**Share of Al replaced by Sn required for a specified density of states near the Fermi level in Ta3Al5 (Pmmm)**

Objective: find the share of Al replaced by Sn at which the density of states near the Fermi level of Ta3Al5 (Pmmm) reaches 0.570 states/eV per atom, within 0.010 states/eV per atom. Method: LDA calculations in GPAW. Before these calculations, all structures had been relaxed with PBE. The accessible settings are limited to 0, 5, 10 and 20 %.

A first calculation at 10 % returns 0.538 states/eV per atom. Too low. To establish the direction, the next run is at 20 %, which gives 0.590 states/eV per atom. The results for the adjacent settings 10 % and 20 % enclose 0.570 states/eV per atom, yet each lies outside the tolerance. The closest result belongs to 20 % and amounts to 0.590 states/eV per atom. Joining the two results by a straight line gives an estimate of about 16.2 % for the target.